There are 9 crystals of four elements. We need one with a mean nearest-neighbour distance of 2.74 Å within 0.02 Å. Each candidate is run separately with r2SCAN in VASP 6.6.1.

Known mean atomic mass for all candidates:

```
candidate           mean atomic mass (u)
Hf5AlSiC3 (R3m)                    98.36
Al4Bi2SbAs (P-42m)                 90.32
Ba2YTaO6 (P4/mmm)                  64.05
Sc4TeSeO4 (Cmmm)                   45.04
Al2GaSb2As (Imm2)                  73.69
Hf4NiPt3Ge4 (R3m)                 137.37
GaIn5Sb5As (Cm)                   110.63
TiMoSi3Ge (Amm2)                   50.12
HfTi2MoO8 (Imm2)                   41.51
```

Guide for the choice: among crystals of four elements, a higher mean atomic mass has mostly come with a larger mean nearest-neighbour distance in earlier results.

Run 1 is Sc4TeSeO4. The mean nearest-neighbour distance comes out at 2.31 Å. The value falls short. A crystal with a higher mean atomic mass should help. GaIn5Sb5As, at 110.63 u, gives 2.73 Å. The target was 2.74 Å. This crystal meets it, so the search stops.